We wish to determine the biaxial strain in the (001) plane for which Ni2Pd4Ge3 (Amm2) has a density of 10.033 g/cm³, allowing a tolerance of 0.010 g/cm³. Each trial is a calculation with PBEsol, carried out in VASP. The admissible settings for a run are -2, -1, 0, +1 and +2 %. No other values can be treated.

A first calculation at -1 % gives a value of 10.265 g/cm³. Because stretching a crystal usually lowers its density, a result that is too high tells us on which side of the current setting to look. The next run uses +1 % and yields 10.123 g/cm³.

Drawing a straight line through the two most recent points, we expect the target at roughly +2.3 %. The closest setting we can use is +2 %. It gives 10.034 g/cm³. The result is within the tolerance, so the target of 10.033 g/cm³ is met and no further runs are needed.